Locating the thickness of a film with (11-20) faces at which ZnSiN2 (P3m1) attains a target ionisation energy

The aim is to find the thickness of a film with (11-20) faces that brings the ionisation energy of ZnSiN2 (P3m1) to 5.619 eV with a tolerance of 0.020 eV. Calculations are carried out at the PBEsol level in Quantum ESPRESSO. Runs are available exclusively at 4.6, 6.1, 7.6 and 9.1 Å, and no intermediate settings were examined.

A first run is performed at 6.1 Å and gives 5.437 eV. As the result lies below the target and the direction of change is not yet known, a second calculation is carried out at 9.1 Å. It gives 5.186 eV. As the last step went the wrong way, a run on the other side, at 4.6 Å, is made. This yields 5.620 eV. At 4.6 Å, the value of 5.620 eV lies within tolerance, concluding the search after three runs.

The runs described above are listed below in the order in which they were carried out.

| thickness (Å) | ionisation energy (eV) |
|---|---|
| 6.1 | 5.437 |
| 9.1 | 5.186 |
| 4.6 | 5.620 |